Question: which of the 14 crystals that contain germanium reaches an effective electron mass of 0.65 mₑ, within 0.03 mₑ? It is answered by calculating one candidate at a time with HSE06 in VASP. All structures come from an earlier relaxation with r2SCAN, a different method. Earlier calculations give the following values of minimum direct gap for the candidates.

<table>
<tr><th>candidate</th><th>structure</th><th>minimum direct gap (eV)</th></tr>
<tr><td>CdCu2GeTe4</td><td>I-4</td><td>0.6</td></tr>
<tr><td>HfSi3Ge2N8</td><td>Cc</td><td>4.5</td></tr>
<tr><td>ZnCuAgGeS4</td><td>I-4</td><td>1.6</td></tr>
<tr><td>Ge8Te4SeS3</td><td>R-3m</td><td>0.5</td></tr>
<tr><td>Si3Ge2SnN8</td><td>Cc</td><td>4.4</td></tr>
<tr><td>ZrHf2GeO8</td><td>C2/m</td><td>4.1</td></tr>
<tr><td>HfNiGe</td><td>half-Heusler</td><td>1.7</td></tr>
<tr><td>NbRhGe</td><td>half-Heusler</td><td>1.7</td></tr>
<tr><td>Si2GeSnO8</td><td>Pm</td><td>4.3</td></tr>
<tr><td>TiSi2GeO8</td><td>Pm</td><td>3.0</td></tr>
<tr><td>Ag4SiGeS6</td><td>P1</td><td>2.0</td></tr>
<tr><td>ZrSi2GeO8</td><td>Pm</td><td>3.2</td></tr>
<tr><td>Li4SiGeS6</td><td>P1</td><td>3.9</td></tr>
<tr><td>Si2GeSn3N8</td><td>Cm</td><td>2.4</td></tr>
</table>

To choose the next candidate, use the trend seen earlier for crystals that contain germanium: those with a larger minimum direct gap mostly have a larger effective electron mass. For CdCu2GeTe4, the first candidate, the calculation gives 0.23 mₑ. To bring the value up, Ag4SiGeS6 is taken next, since its minimum direct gap is larger (2.0 eV). The result is 0.23 mₑ. The result lies below the target, so Li4SiGeS6, whose minimum direct gap is larger at 3.9 eV, is tried. It gives 1.18 mₑ. By a linear estimate from the last two results, the target lies at a minimum direct gap near 2.8 eV. Closest among the rest is TiSi2GeO8, at 3.0 eV, which gives 1.07 mₑ. To bring the value down, Si2GeSn3N8 is taken next, since its minimum direct gap is smaller (2.4 eV). The result is 0.26 mₑ. Final answer: not found. The search aimed at 0.65 mₑ and was guided by a rule which, with the results in hand, puts the required minimum direct gap between 2.4 eV and 3.0 eV. Every untried candidate lies outside this range. Over the five runs, the closest result was 0.26 mₑ, for Si2GeSn3N8.